Finding the strain along [1-100] under uniaxial stress that gives SiGe3 (P3m1) a chosen mean nearest-neighbour distance

The question here is at which strain along [1-100] under uniaxial stress the mean nearest-neighbour distance of SiGe3 (P3m1) reaches 2.3984 Å, within 0.0010 Å. We answer it with PET-OMAD-S calculations in UPET 0.3.1. Keep in mind that runs are possible only at -2.4, -1.2, 0, +1.2 and +2.4 %, and at no other setting.

At -1.2 %, our first calculation comes out at 2.4079 Å. The result is too high. It helps to recall that stretching a crystal usually moves its atoms apart. Following that, we try -2.4 %, which gives 2.3979 Å. That falls within the tolerance, so we are done.